For 9 crystals of space group Pm that contain selenium, the aim is to find one with a mean nearest-neighbour distance of 2.84 Å (tolerance 0.01 Å). The mean nearest-neighbour distance was obtained one candidate at a time, using PBEsol in VASP 6.6.1.

Values of mean atomic mass are known in advance for all candidates and are shown below.

<table>
<tr><th>candidate</th><th>mean atomic mass (u)</th></tr>
<tr><td>Hg2Pb2Te3Se</td><td>160</td></tr>
<tr><td>Zn7CdTe4Se2S2</td><td>81</td></tr>
<tr><td>Cd2SeS</td><td>84</td></tr>
<tr><td>Cd6TeSe3S2</td><td>92</td></tr>
<tr><td>Pb2SeSO6</td><td>62</td></tr>
<tr><td>AlGaIn2SeS3</td><td>63</td></tr>
<tr><td>Ge4BiSb3Se10</td><td>92</td></tr>
<tr><td>Cd2Hg2Se3S</td><td>112</td></tr>
<tr><td>Mg6Cd2Hg2TeSeS8</td><td>62</td></tr>
</table>

Previous results on crystals of space group Pm that contain selenium were used as a guide. For these, a higher mean atomic mass has mostly been accompanied by a larger mean nearest-neighbour distance.

The first candidate is Cd6TeSe3S2, for which a mean nearest-neighbour distance of 2.59 Å is obtained. As the result is below the target, Cd2Hg2Se3S was chosen next for its higher mean atomic mass (112 u). This gives 2.59 Å. Too low a value is obtained, so the search moves to a higher mean atomic mass. Hg2Pb2Te3Se, at 160 u, gives 2.84 Å. The search therefore stops here, since this is the crystal that was sought.